The task is to pick, from 14 crystals of space group Pmm2, a crystal whose mean nearest-neighbour distance is 2.745 Å, within 0.010 Å. The mean nearest-neighbour distance is computed with EAM in LAMMPS 22 Jul 2025, one candidate after another. As a guide, the mean atomic mass of all candidates is listed here.

\begin{tabular}{lr}
\hline
candidate & mean atomic mass (u) \\
\hline
CoCu3 & 62 \\
Fe3Co4Pd4Pt & 85 \\
Fe3Co4Ni4Pt & 69 \\
Co3Ni3Cu2 & 60 \\
Fe3CoNi5Pt3 & 92 \\
AgAu3 & 175 \\
Fe3Co4Ni5 & 58 \\
FeNi6Pt & 75 \\
Fe3CoNi5Pd3 & 70 \\
TiAlAg6 & 90 \\
Cu4AuPd3 & 96 \\
TiNiCu6 & 61 \\
Fe2NiPd & 69 \\
Fe2Co3Pt & 81 \\
\hline
\end{tabular}

In crystals of space group Pmm2, the mean atomic mass and mean nearest-neighbour distance have tended to move together in earlier results: a higher mean atomic mass mostly means a larger mean nearest-neighbour distance. That guides the search.

I started with Co3Ni3Cu2, whose mean nearest-neighbour distance comes out as 2.490 Å.

That is too low, so the next candidate should have a higher mean atomic mass: Cu4AuPd3, with 96 u. It gives 2.644 Å.

That falls short, so the next candidate is AgAu3, with a higher mean atomic mass of 175 u. Its result is 2.847 Å.

So the search stops here without a hit. From what we have computed and the rule we followed, the mean atomic mass of the wanted crystal should lie between 96 u and 175 u. None of the remaining untried candidates lies there, and the nearest value we found was 2.644 Å, for Cu4AuPd3.